Which of 11 single layers that contain sulfur has a minimum direct gap of 1.864 eV, within 0.040 eV? We calculate the minimum direct gap with PBE+D3(BJ) in the unnamed plane-wave code, one candidate at a time.

The table lists the mean nearest-neighbour distance of every candidate, taken from earlier calculations.

```json
[
  {"candidate": "In3TeSeS", "mean nearest-neighbour distance (Å)": 2.64},
  {"candidate": "Sb4Te4SeS", "mean nearest-neighbour distance (Å)": 2.83},
  {"candidate": "InBi2SbTe4S2", "mean nearest-neighbour distance (Å)": 2.87},
  {"candidate": "Zr3HfS8", "mean nearest-neighbour distance (Å)": 2.55},
  {"candidate": "Sn3Se5S", "mean nearest-neighbour distance (Å)": 2.68},
  {"candidate": "W4SeS7", "mean nearest-neighbour distance (Å)": 2.42},
  {"candidate": "PtSnS4", "mean nearest-neighbour distance (Å)": 2.43},
  {"candidate": "Hf4PtSe2S8", "mean nearest-neighbour distance (Å)": 2.52},
  {"candidate": "WTeS", "mean nearest-neighbour distance (Å)": 2.51},
  {"candidate": "MoSeS", "mean nearest-neighbour distance (Å)": 2.44},
  {"candidate": "Ga4In2SeS5", "mean nearest-neighbour distance (Å)": 2.41}
]
```

Among single layers that contain sulfur, earlier results show that a larger mean nearest-neighbour distance mostly goes with a smaller minimum direct gap. This guides the choice.

We start with Sb4Te4SeS. Its minimum direct gap comes out as 0.951 eV. That is too low, so the next candidate has a smaller mean nearest-neighbour distance: Hf4PtSe2S8, at 2.52 Å. It gives 0.881 eV. The result for Hf4PtSe2S8 breaks the expected trend and moves away from the target, so more than the mean nearest-neighbour distance counts. Since the value is too low, we choose Ga4In2SeS5, whose mean nearest-neighbour distance is smaller at 2.41 Å. Its result is 1.937 eV. A straight line through the last two results puts the target at a mean nearest-neighbour distance of about 2.42 Å. Of the remaining candidates, W4SeS7 comes closest (2.42 Å) and gives 1.864 eV. After four runs, W4SeS7 gives 1.864 eV and meets the target of 1.864 eV.